Finding the biaxial strain in the (0001) plane that gives GaIn3Se3S (P3m1) a chosen density

The question here is at which biaxial strain in the (0001) plane the density of GaIn3Se3S (P3m1) reaches 5.025 g/cm³, to within 0.010 g/cm³. We answer it with vdW-DF-cx calculations in SIESTA. Only a fixed set of settings is available for the runs, namely -1.2, 0, +1.2 and +2.4 %.

The first run, at -1.2 %, gives 5.238 g/cm³. The result so far is too high. Since stretching a crystal usually lowers its density, the next setting should lie on the side that corrects this, so we ran 0 %, which gave 5.157 g/cm³. Drawing a straight line through the last two results, we expect the target near +2.0 %. We take the closest setting we can, +2.4 %, and get 5.023 g/cm³. This meets the target within the tolerance, and the search stops here. All together, three runs were made.